Which of 10 crystals of space group Cm that contain selenium has a formation energy of -0.181 eV/atom, to within 0.030 eV/atom? Candidates are calculated one after another with PET-MAD-S 1.6+D3(BJ) in UPET. Each candidate is listed below with its previously known mean atomic mass.

```
candidate     mean atomic mass (u)
In3TeSeS                     97.18
W2MoSe2S4                    83.31
Ga3In3Te2Se4                 93.73
In4Te2SeS                   103.19
Sb4Te5Se                    120.40
W2SeS3                       90.47
Hf4PtSe2S8                   88.23
GeSn2Se4S2                   76.67
BiSbTe2Se                   132.98
GaInSeS                      73.89
```

In earlier results for crystals of space group Cm that contain selenium, those with a higher mean atomic mass have, for the most part, a higher formation energy. The selection of candidates takes this into account.

Calculated first, W2MoSe2S4 gives a formation energy of -0.913 eV/atom.

This lies below the target. With its higher mean atomic mass of 103.19 u, In4Te2SeS is calculated next and gives -0.557 eV/atom.

The straight line defined by the last two results meets the target at a mean atomic mass of approximately 124.19 u. The next calculation is therefore for Sb4Te5Se, whose mean atomic mass of 120.40 u is the closest available, and it gives -0.133 eV/atom.

The search ends here without a match. Judging by the results obtained so far and by the rule that guided the search, the crystal sought should have a mean atomic mass between 103.19 u and 120.40 u, yet none of the candidates not yet computed falls within that interval. The closest value found was that of Sb4Te5Se, at -0.133 eV/atom.